# Share of As replaced by Sb as a control on the density of Al4AsP3 (R3m)

For Al4AsP3 (R3m), the question is which share of As replaced by Sb yields a density of 2.788 g/cm³ within 0.020 g/cm³. Calculations with GFN1-xTB, carried out in tblite, provide the answer. Calculations are available only at the following settings: 0, 33.3, 66.7 and 100 %.

Starting at 66.7 %, the result is 2.903 g/cm³. As the result is too high and the direction of change is not yet known, a second calculation at 100 % follows, giving 3.018 g/cm³. A straight line through the last two runs reaches the target at about 33 %. The nearest available setting is 33.3 %, which gives 2.789 g/cm³. That result is close enough to the target, so no further runs are needed. In total the search took three runs.